For GaAl3N4 (P-43m), the pressure is changed until the lattice parameter a comes to 4.3894 Å, within 0.0060 Å. Method: PBEsol+D3. Program: SIESTA. Runs are available only at 0, 4, 8, 12 and 16 GPa.

Run 1 at 4 GPa gives 4.3715 Å. The value is too low, and pressure usually shortens the lattice parameters. So 0 GPa comes next. It gives 4.3991 Å. No available setting hits 4.3894 Å. Between 0 GPa and 4 GPa the result crosses the target, but both ends fall outside the tolerance. Nearest: 0 GPa, 4.3991 Å. Straight-line estimate: about 1.4 GPa.